We search 9 crystals that contain silicon for a minimum direct gap of 1.6 eV within 0.1 eV, calculating each candidate separately with HSE06 in the unnamed code. The table below shows the formation energy of each candidate, as found in earlier calculations.

| candidate | structure | formation energy (eV/atom) |
|---|---|---|
| BeCdSi2As4 | I-4 | -0.21 |
| Ti2SiGeO8 | I-4m2 | -2.59 |
| ZnCuAgSiTe4 | I-4 | -0.28 |
| ZnAg2SiSe2S2 | C2 | -0.53 |
| Zn2SiSnP4 | I-4 | -0.32 |
| Cu2SiS3 | Cmc2_1 | -0.58 |
| SiPbAs2 | I-42d | 0.01 |
| Al3Si5N9O | Pbcm | -1.14 |
| SiGe2SnO8 | Immm | -1.88 |

The search draws on a trend from earlier results: crystals that contain silicon with a higher formation energy mostly have a smaller minimum direct gap.

1. The search begins with Zn2SiSnP4, which gives 2.2 eV.
2. Since the value is too high, we move to a higher formation energy and calculate SiPbAs2 (0.01 eV/atom), which yields 0.5 eV.
3. A linear estimate from the last two results places the target near a formation energy of -0.20 eV/atom. The closest remaining candidate is BeCdSi2As4, at -0.21 eV/atom, which yields 1.8 eV.

The results so far and the search rule suggest that the wanted crystal should have a formation energy between -0.21 eV/atom and 0.01 eV/atom. No untried candidate falls in this range, so the search stops here. Across three runs, the closest value is 1.8 eV, for BeCdSi2As4.